At what biaxial strain in the (0001) plane does CdSn3Se2S2 (R-3m) reach a density of 6.186 g/cm³, within 0.005 g/cm³? I worked it out with LDA calculations in Quantum ESPRESSO. For this I'm restricted to runs at -1, -0.5, 0, +0.5 and +1 %.

First I tried -1 %. That gives 6.222 g/cm³.

The current value is too high. I went to -0.5 % because stretching a crystal usually lowers its density, and that run returned 6.195 g/cm³.

That step went the right way but not far enough, so I went further, to 0 %. It gives 6.172 g/cm³.

Between the neighbouring settings -0.5 % and 0 %, the result crosses 6.186 g/cm³, yet both miss the tolerance. The best I have is -0.5 %, at 6.195 g/cm³. If you draw a straight line between the two, it reaches 6.186 g/cm³ at about -0.30 %.